We look for the strain along [0001] under uniaxial stress that brings the basal-plane product of resistivity and mean free path of CoSn (P6/mmm) to 88.1 ×10⁻¹⁶ Ω m², allowing a deviation of 2.0 ×10⁻¹⁶ Ω m². The runs are PBEsol calculations carried out in the unnamed code. Calculations are available only at -3, -1.5, 0, +1.5 and +3 %, so the answer has to be chosen from among these settings.

The search opens with a run at 0 %, which gives 66.2 ×10⁻¹⁶ Ω m². The value is below the target, but one run alone does not show the direction, so we try +1.5 % next and obtain 75.9 ×10⁻¹⁶ Ω m². Drawing a straight line through the last two results, we expect the target near +3.4 %. We therefore run at +3 %, the closest available setting, and obtain 87.5 ×10⁻¹⁶ Ω m². With this result inside the tolerance, the search is finished.